# Finding the right strain along [110] under uniaxial stress for a chosen volume per atom in MgHg4S5 (I-4)

Calculations with r2SCAN, run in VASP, are used to find the strain along [110] under uniaxial stress that brings the volume per atom of MgHg4S5 (I-4) to 25.502 Å³, allowing 0.010 Å³ either way. The calculations can only be run at a fixed set of settings, however: -3, -1.5, 0, +1.5 and +3 %.

The first run, at +1.5 %, gives 25.439 Å³. At this point the value is too low. It is well established that stretching a crystal usually gives it more volume, so +3 % is the sensible next step. It gives 25.502 Å³. This falls within the tolerance of the target, and the search ends after two runs.